Thickness of a film with (11-20) faces and the ionisation energy of Zn4Te2SeS (P3m1)

Calculations with PBEsol in Quantum ESPRESSO are used to determine the thickness of a film with (11-20) faces at which Zn4Te2SeS (P3m1) has an ionisation energy of 5.83 eV, within 0.03 eV. Calculations are available only at 4.1, 6.1, 8.2 and 10.2 Å, so the question can be answered only for these settings.

At 6.1 Å, the initial calculation yields 5.62 eV. The value is too low. Since one run alone does not indicate the direction, a second calculation follows at 8.2 Å, yielding 5.47 eV. Because the last change led away from the target, the next setting, 4.1 Å, lies on the other side. It gives 5.81 eV. Since the target of 5.83 eV is met within the tolerance, the search stops here.